**Selecting among crystals of space group Pmn2_1 by their Debye temperatures**

I ask which of 9 crystals of space group Pmn2_1 has a Debye temperature of 336.57 K, within 40.00 K, and calculate the Debye temperature one candidate at a time with PET-OMAD-S in UPET. The following table lists the mean atomic mass of all candidates, which is known beforehand.

```
candidate  mean atomic mass (u)
CuAg2Pb                     122
GaHO2                        26
InHO2                        37
AlHO2                        15
Hf2TiNbN4                    69
VWC                          82
GePb2C                      125
B2PN                         17
Al2AsP                       40
```

In earlier results for crystals of space group Pmn2_1, candidates with a higher mean atomic mass mostly showed a lower Debye temperature. I choose the next candidate accordingly.

1. For the first candidate, AlHO2, the calculation gives 1119.59 K.
2. The result exceeds the target. I therefore choose CuAg2Pb, whose mean atomic mass is higher at 122 u, and obtain 181.30 K.
3. The result falls short of the target. I therefore choose VWC, whose mean atomic mass is lower at 82 u, and obtain 505.68 K.

I conclude the search after three runs without finding the wanted crystal. The search rule, together with the computed values, places the required mean atomic mass between 82 u and 122 u, and none of the candidates not yet tried lies there. Of all results, the value for CuAg2Pb, 181.30 K, came closest.